# Finding the pressure that gives ZnS (wurtzite) its wanted minimum direct gap

The aim is to find the pressure at which ZnS (wurtzite) attains a minimum direct gap of 3.6 eV, to within 0.1 eV. Calculations with PBE+rVV10L+U in VASP provide the answer. We restrict the runs to 0, 4, 8 and 16 GPa, and no intermediate settings are computed.

At 0 GPa, the first calculation yields 2.8 eV. With the first run at the edge of the range and its value too low, every remaining candidate lies on one side. The search turns to 4 GPa and obtains 3.0 eV.

A straight line through the last two runs reaches the target at about 16.0 GPa. The nearest available setting is 16 GPa, and it gives 3.6 eV. The value now falls within the tolerance, which ends the search after three runs.